The question was at which strain along [111] under uniaxial stress the density of GaAs (zinc blende) reached 5.181 g/cm³, within 0.005 g/cm³. It was answered with r2SCAN calculations in GPAW 26.7.0. Runs were available for -1, 0, +1 and +2 %, and only for these.

The search began at 0 %, which gave 5.246 g/cm³. The result up to this point was too high, and stretching a crystal usually lowers its density. The search accordingly moved to +1 %, where the value was 5.212 g/cm³. From the last two runs, a linear estimate placed the target near +1.9 %. Since +2 % was the closest available setting, it was used, giving 5.178 g/cm³. This lay close enough to 5.181 g/cm³, and the search was ended after three runs.